We search 10 crystals that contain gallium for one with a band gap of 4.7 eV to within 0.1 eV, computing each candidate in turn with PBEsol in FLEUR.

The following table gives the known mean atomic mass of every candidate.

```
candidate    structure  mean atomic mass (u)
GaAgSe2          I-42d                  83.9
LaGa2FeO6        I-42m                  43.0
ScAl2Ga3N6        P31m                  32.7
Ga2PN             P3m1                  46.1
ScGaIn4N6         C2/m                  54.8
GaInBP3           P3m1                  48.0
Li2AlGaO4         C2/m                  21.8
Sc2GaCo         P4/mmm                  54.6
Ga3SbAsP          P3m1                  72.8
Sc2AlGaInN5       C2/m                  37.1
```

Among crystals that contain gallium, previous calculations indicate that those with a higher mean atomic mass tend to have a smaller band gap. The search uses this trend. We start with GaAgSe2, which gives 0.2 eV. The value is too low. Next comes ScAl2Ga3N6, with a lower mean atomic mass of 32.7 u, giving 2.7 eV. This is too low, so a crystal with a lower mean atomic mass follows: Li2AlGaO4, with 21.8 u. It gives 4.7 eV. This is the crystal sought, and the search ends after three runs.